Selecting from crystals that contain cadmium by density of states near the Fermi level

The aim is to find, among 11 crystals that contain cadmium, a crystal whose density of states near the Fermi level is 0.34 states/eV per atom to within 0.02 states/eV per atom. Candidates are calculated one after another using optB88-vdW in SIESTA.

The volume per atom of each candidate is known from earlier calculations and is listed below.

```
candidate,structure,volume per atom (Å³)
CdAg2,Immm,18.82
CdSnTe2,P4mm,33.35
La2TlCdAg4,P4/mmm,23.69
CaCdSn2,P4/mmm,26.20
Zn2CdCuO4,Pm,12.82
Cd2Pd,I4/mmm,18.75
Cd3Ag2Sn,C2/m,21.34
LuCd,CsCl type,23.94
Y2Mg3Cd5,Amm2,24.00
ZnCdSn2O4,P4/mmm,14.57
CdSiTe2Se,R3m,27.39
```

Among crystals that contain cadmium, a larger volume per atom has in earlier results mostly gone together with a higher density of states near the Fermi level. The search makes use of this tendency.

1. For the first candidate, Y2Mg3Cd5, the density of states near the Fermi level comes out as 0.56 states/eV per atom.
2. Since the value exceeds the target, the next candidate has a smaller volume per atom. This is Cd2Pd (18.75 Å³), which yields 0.35 states/eV per atom.

Since the value is sufficiently close to the target of 0.34 states/eV per atom, this is the crystal that was being looked for. The search required two runs.